## Tuning the volume per atom of RbC8 (P6/mmm) by biaxial strain in the (0001) plane

For RbC8 (P6/mmm), the question is which biaxial strain in the (0001) plane gives a volume per atom of 14.289 Å³ within 0.020 Å³. Each run is a PBE calculation in ABINIT. The entries for this crystal cover -1.5, 0, +1.5 and +3 % and no other settings.

Starting at 0 %, the run gives 13.878 Å³. The value so far is too low. Since stretching a crystal usually gives it more volume, the next run uses +3 %, which gives 14.303 Å³. This satisfies the tolerance. No more settings are tried. Exactly 14.289 Å³ would lie at about +2.90 %, interpolated between the runs.